The task is to find, among 13 crystals of space group P3m1, a crystal whose maximum zone-centre phonon frequency without LO shift is 532.77 cm⁻¹, with a tolerance of 10.00 cm⁻¹. Each candidate is calculated in turn using SevenNet-0 in SevenNet. Previous calculations provide the bulk modulus of each candidate, and the table below gathers them together.

```
candidate   bulk modulus (GPa)
TiNbWN3                    298
ZnCd2HgTe4                  35
ScGaN2                     143
VFeC                       202
Al2Ga3InP6                  72
Cd3HgSeS3                   48
Ti2CuAg                    109
Al6NiCuPt2                 133
Al3CoNiRh                  168
AlCuPt                     153
Mg6TeSeS4                   46
AlCoAg                     131
Mg3HgSe2S2                  47
```

The choice is guided by earlier results for crystals of space group P3m1, in which those with a higher bulk modulus mostly have a higher maximum zone-centre phonon frequency without LO shift as well.

The first candidate is AlCoAg, whose maximum zone-centre phonon frequency without LO shift comes out as 400.12 cm⁻¹. As the result lies below the target, the next choice is VFeC, with a higher bulk modulus of 202 GPa. It gives 531.32 cm⁻¹. Since this agrees with 532.77 cm⁻¹, the crystal sought has been found, after two runs.